Density of states near the Fermi level among films that contain barium

Among 11 films that contain barium, which one has a density of states near the Fermi level of 0.798 states/eV per atom, within 0.020 states/eV per atom? Calculations with PBE in GPAW 26.7.0 check one candidate at a time. The table below gives the mean nearest-neighbour distance for each candidate. The values come from earlier calculations.

```
candidate	crystal structure	film	mean nearest-neighbour distance (Å)
BaY2Si3(100)	–	8 Å, Y at the surface	2.79
Ba2AlAs(010)	Amm2	5.1 Å	2.95
BaGaCu2(11-20)	R-3m	6.5 Å	2.68
Ba3Al3SiGe2(10-10)	R32	6.6 Å	2.80
BaZn2(001)	Imma	4.1 Å	2.86
BaSn(001)	Cmcm	9.5 Å	3.31
BaPd2As2(100)	I4/mmm	9.0 Å	2.67
BaNiCuAs2(100)	I-4m2	4.2 Å	2.49
Ba2ScAsC(11-20)	P-6m2	8.3 Å	2.75
Ba2Sc2Si2GeSn(010)	–	8 Å, Sn at the surface	2.77
BaCu(10-10)	P6_3/mmc	11.7 Å	2.87
```

Earlier results for films that contain barium help here. In these, the density of states near the Fermi level is mostly higher when the mean nearest-neighbour distance is larger.

BaPd2As2(100) is calculated first. Its density of states near the Fermi level is 0.462 states/eV per atom. This is too low, so we need a larger mean nearest-neighbour distance. BaCu(10-10) has 2.87 Å. Its result is 0.792 states/eV per atom. This crystal matches the target. The search ends.